Using GPAW 26.7.0 with PBE, I looked for the biaxial strain in the (001) plane at which the Fermi velocity of CuRh2Sn (Heusler) came to 5.251 ×10⁵ m/s, allowing a deviation of 0.010 ×10⁵ m/s. The calculations could only be run at 0, +1.2, +2.4 and +3.6 %.

I started at 0 %, which gave 5.047 ×10⁵ m/s. The result from the first run, made at an end setting, was too low. Because no setting existed past that end, the search could only continue in one direction, and +2.4 % gave 5.184 ×10⁵ m/s.

Drawing a straight line through the last two results put the target at roughly +3.6 %, so I ran the closest available setting, +3.6 %. It gave 5.255 ×10⁵ m/s. That was within the tolerance of the target, so the search stopped there.